Target: a work function of 4.71 eV (within 0.02 eV) among 9 films with (110) faces that contain ruthenium. Candidates are calculated one at a time with PBEsol using GPAW. Earlier calculations provide the mean nearest-neighbour distance for all candidates, as shown here.

| candidate | crystal structure | film | mean nearest-neighbour distance (Å) |
|---|---|---|---|
| RuP2(110) | Pnnm | 7.7 Å | 2.32 |
| AlGaNiRu(110) | P4mm | 8.4 Å | 2.48 |
| NiRu(110) | P4/mmm | 5.4 Å | 2.50 |
| Al4Co3Ru(110) | P4/mmm | 4.1 Å | 2.45 |
| TiGaNiRu(110) | P4mm | 8.7 Å | 2.50 |
| Zr5Ru3Mo2(110) | – | 11 Å, Mo at the surface | 2.80 |
| TiRuO4(110) | I4_1md | 9.3 Å | 1.86 |
| Zr5Co2Ru3(110) | – | 11 Å, Co at the surface | 2.68 |
| TaAlRu2(110) | P4/mmm | 4.4 Å | 2.56 |

Earlier results for films with (110) faces that contain ruthenium show that those with a larger mean nearest-neighbour distance mostly have a smaller work function. This trend guides the choice of candidates, and it applies only to films with (110) faces that contain ruthenium.

The search begins with AlGaNiRu(110), whose work function comes out at 4.87 eV. This is too high, so a crystal with a larger mean nearest-neighbour distance is next: NiRu(110), with 2.50 Å. It gives 4.94 eV. NiRu(110) does not follow the rule of thumb, and the mean nearest-neighbour distance evidently is not all that matters. The search goes on. The next candidate, TaAlRu2(110), has a larger mean nearest-neighbour distance of 2.56 Å and gives 4.72 eV. This crystal is the one sought, and the search ends after three runs.